For Co (fcc), the density of states near the Fermi level depends on the thickness of a film with (111) faces. We look for the setting that gives 1.12 states/eV per atom, within 0.01 states/eV per atom, using PBE in FLEUR. Only a fixed set of settings can be run: 6.1, 10.2, 14.2 and 18.3 Å.

The first run, at 6.1 Å, gives 1.28 states/eV per atom. The first setting tried was the outermost one available. The value it produced was too high. Only one direction is left open. The next run uses 10.2 Å and returns 1.12 states/eV per atom. That value is near enough to the target, so we stop after two runs.